For Cd7HgS8 (Cm), we look for the biaxial strain in the (010) plane at which the volume per atom comes to 24.709 Å³, allowing a deviation of 0.070 Å³. Each run uses Stillinger-Weber in LAMMPS 22 Jul 2025. Calculations are available only at the following settings: -2, -1, 0, +1 and +2 %.

A first calculation at 0 % returns 24.872 Å³. Recall that stretching a crystal usually gives it more volume. The value so far being too high, the next run takes -1 %, and the result is 24.527 Å³. No setting meets the target of 24.709 Å³. Its value falls between the results for -1 % and 0 %, which are neighbours, but both miss it. Of the two, 0 % comes closest at 24.872 Å³, and linear interpolation places the target at about -0.5 %.